Choice of biaxial strain in its plane for a target film height of GaSe (single layer)

The film height of GaSe (single layer) should reach 4.767 Å, within 0.006 Å. The biaxial strain in its plane needed for this is found by LDA calculations in SIESTA 5.4.2. Results can be obtained for 0, +1, +2 and +4 %, but not for intermediate or other settings.

We start at 0 % and obtain 4.779 Å. With the value of the first run too high at the extreme setting, the search can proceed in one direction only. It continues with +1 %, giving 4.747 Å. Settings 0 % and +1 % are neighbours, and their results lie on either side of the target, 4.767 Å. Neither is within tolerance, so no setting qualifies. The closest result is 4.779 Å, for 0 %, and a straight line between the two reaches the target at about +0.4 %.